The question is which of 13 crystals that contain germanium has an electron–phonon coupling constant equal to 0.092 to within 0.020. Candidates are calculated one after another with r2SCAN, using the unnamed code.

Values of Drude plasma energy for all candidates are available from earlier calculations and are given in the table.

```
candidate  structure  Drude plasma energy (eV)
WSiGe           I4mm                      2.61
ZrTaV2Ge2       P4mm                      3.43
Sc2GeSe         R-3m                      2.45
TiVSi2Ge2       F222                      3.85
NbRuGe         P-6m2                      5.56
LaCo2Ge2      I4/mmm                      3.83
TaRuGe         P-6m2                      5.81
NbWSi2Ge2       Cmmm                      4.25
La2SiGe         Amm2                      3.14
HfTaV2Ge2       P4mm                      3.42
TiWGe2          P4mm                      5.27
TaWSi2Ge2       Amm2                      4.45
NbNiGe        P6_3mc                      2.73
```

In earlier results for crystals that contain germanium, crystals with a higher Drude plasma energy mostly also had a larger electron–phonon coupling constant, and this is used to direct the search.

1. The search begins with La2SiGe, which gives 0.495.
2. The value is too high. WSiGe, with its lower Drude plasma energy of 2.61 eV, is calculated next and yields 0.093.

This is the crystal that was looked for. No further candidates are examined.